## A search over crystals that contain nitrogen for a set band gap

Exercise: which of 10 crystals that contain nitrogen has a band gap of 2.0 eV, within 0.1 eV? The band gap is calculated with PBE in ABINIT 10.8.3, one candidate at a time.

For every candidate we already know the mean atomic mass. The table gives it.

\begin{tabular}{lr}
\hline
candidate & mean atomic mass (u) \\
\hline
HfWN2 (Pmm2) & 97.59 \\
Hf2CN (R-3m) & 95.75 \\
YInN2 (R-3m) & 57.94 \\
Ta3N5 (Cmcm) & 76.61 \\
Zr4HfTa2N7 (C2/m) & 71.67 \\
AlGa4N5 (I-4m2) & 37.59 \\
ScAl2N3 (Cm) & 23.49 \\
Al2GaInN4 (I-42m) & 36.82 \\
GaSbAsN (Pm) & 70.10 \\
Hf5CN4 (R-3m) & 96.05 \\
\hline
\end{tabular}

Earlier results for crystals that contain nitrogen show that those with a higher mean atomic mass mostly have a smaller band gap. We use this to choose the next candidate.

For ScAl2N3, the first candidate, we get 3.4 eV. The value exceeds the target. Next is YInN2, with a higher mean atomic mass, namely 57.94 u. The calculation gives 1.4 eV. We are too low. A crystal with a lower mean atomic mass should help. AlGa4N5 has 37.59 u and gives 2.0 eV. So this is the crystal we wanted. The search took three runs.